## The thickness of a film with (100) faces that brings ZrSi (Pnma) to a chosen work function

At what thickness of a film with (100) faces does the work function of ZrSi (Pnma) reach 2.30 eV, within 0.02 eV? Calculations with PBEsol in SIESTA 5.4.2 answer the question. A separate method, PBE, was used to relax the structures first. Runs were possible at a fixed set of values, namely 3.5, 7, 10.5 and 14 Å.

The search begins at 7 Å, which gives 2.38 eV.

The value is too high. One run cannot tell us the direction, so we try 14 Å next. The result is 2.30 eV.

The value falls within the tolerance. With two runs, the search is complete.